To find which of 16 crystals that contain scandium came to an effective hole mass of 1.29 mₑ, within 0.05 mₑ, candidates were calculated singly in VASP with PBEsol.

Earlier calculations had given the minimum direct gap for each candidate, listed in the table below.

```
candidate           minimum direct gap (eV)
MgSc4ZnS8 (F-43m)                     0.870
YScN2 (P3m1)                          1.863
YSc2InN4 (P2/m)                       0.693
Sr3ScNbO7 (I4mm)                      0.575
LaScAl2O6 (P2_1/c)                    3.471
YSc5InN7 (Cm)                         0.992
ScAl2BiO6 (P-3m1)                     2.389
LuScInN3 (I4mm)                       0.360
YScAl4N6 (Pm)                         1.191
Sc2AlN3 (Imm2)                        2.457
LaSc3B4O12 (R32)                      4.421
LuYSc2O6 (P4/mmm)                     2.417
Sc2In2BN5 (R3m)                       1.370
LuYSc2O6 (Imm2)                       3.349
ScAlIn2N4 (I-4m2)                     1.188
RbScTi2O6 (I-42m)                     1.948
```

Earlier results for crystals that contain scandium showed that those with a larger minimum direct gap mostly had a larger effective hole mass, and this guided the choice of candidates.

YSc2InN4 was calculated first. Its effective hole mass was 0.40 mₑ. Since the value fell short of the target, the next candidate was Sc2AlN3, with a larger minimum direct gap of 2.457 eV. Its result was 2.06 mₑ. A linear estimate from the last two results placed the target near a minimum direct gap of 1.639 eV. The closest candidate left was YScN2, with 1.863 eV, which gave 0.44 mₑ. A straight line through the last two results put the target at a minimum direct gap of about 2.175 eV. Of the remaining candidates, ScAl2BiO6 came nearest, at 2.389 eV, and it gave 1.26 mₑ. This was the crystal sought, and the search ended after four runs.